The question was which of these 9 crystals of four elements has a mean nearest-neighbour distance of 2.44 Å, give or take 0.02 Å. I ran the candidates one by one with LDA in VASP 6.6.1. Here are the candidates with their known mean atomic masses:

```
candidate    structure  mean atomic mass (u)
Al8Co6CuPt        Pmmm                  51.8
Ga2In2SbAs3         Pm                  89.5
ScAl2BN4          P3m1                  20.7
Ba2YTaO6          C2/m                  64.1
Al2Ni4BiSb          Pm                  77.4
ZnCdSb3I            Cc                 111.7
SiGeSn6O16        Pmmm                  44.5
BaSrTi2O6        Fm-3m                  41.7
CoNi2IrSi8        C2/m                  49.4
```

The choice follows a trend seen for crystals of four elements: where the mean atomic mass is higher, the mean nearest-neighbour distance is mostly larger too. The first run was for ZnCdSb3I. It gave a mean nearest-neighbour distance of 2.67 Å. The value was too high, so the next candidate needed a lower mean atomic mass. Ga2In2SbAs3 has 89.5 u. Its result was 2.51 Å. A straight line through the last two results puts the target at a mean atomic mass of about 79.8 u. Of those left, Al2Ni4BiSb comes nearest, at 77.4 u. It gave 2.45 Å. That matches 2.44 Å within the tolerance. This is the one. It took three runs.